Which of 10 crystals that contain lead has a maximum zone-centre phonon frequency without LO shift of 167 cm⁻¹, within 20 cm⁻¹? The maximum zone-centre phonon frequency without LO shift is calculated for one candidate at a time, with optB88-vdW in SIESTA 5.4.2. Values of the bulk modulus from earlier calculations are given below for all candidates.

```
candidate         structure  bulk modulus (GPa)
Li2PbAsN             P4/mmm               57.93
CdPbPF               P4/nmm               57.00
Ba2TiPbO6             Fm-3m              130.69
SrPbF4                 R-3m               78.88
Ba2ZrPbO6             Fm-3m              132.71
IrPb                 P6/mmm              120.42
KPbCl3     cubic perovskite               25.05
NbAlPb2O6             Fm-3m              172.28
TaPbO3     cubic perovskite              193.84
Mg4SiPbO8             F-43m              133.96
```

The choice was guided by earlier results for crystals that contain lead, in which the maximum zone-centre phonon frequency without LO shift is mostly higher where the bulk modulus is higher. For the first candidate, Mg4SiPbO8, a value of 712 cm⁻¹ is found. With the result too high, KPbCl3 is taken next, as its bulk modulus of 25.05 GPa is lower. It gives 176 cm⁻¹. The target 167 cm⁻¹ is thereby met, so this crystal was taken as the one looked for.